I went looking among 13 crystals that contain indium for one with a shear modulus of 86.75 GPa (tolerance 3.00 GPa), running the unnamed code with PBE on one candidate after another.

Earlier calculations give the formation energy for each candidate, as follows:

| candidate | structure | formation energy (eV/atom) |
|---|---|---|
| ZnIn2GeO6 | P-6m2 | -1.3973 |
| AlInO3 | R3m | -2.2248 |
| YGaIn2O6 | P-6m2 | -1.9928 |
| InAg3O2 | Pmma | -0.1787 |
| AlGa2InAs4 | Cm | -0.3412 |
| GaIn2N3 | Cm | -0.0250 |
| Al3In2N5 | R-3m | -0.4366 |
| InCuSe2 | P6_3/mmc | -0.2769 |
| AlIn2AsP2 | P3m1 | -0.3253 |
| YGaIn2N4 | Cm | -0.3475 |
| AlInO3 | R-3c | -2.1646 |
| AlIn2As2P | Imm2 | -0.3227 |
| Sc3Ga2InN6 | R3 | -0.9122 |

Among crystals that contain indium, a higher formation energy has mostly gone with a lower shear modulus in earlier results. I let that steer which candidate to try. First up was AlInO3 (R-3c), at 70.84 GPa. As the last result was too low, the search moved to a lower formation energy and took AlInO3 (R3m) (-2.2248 eV/atom), giving 85.78 GPa. That makes this the crystal I was after, matching 86.75 GPa closely enough.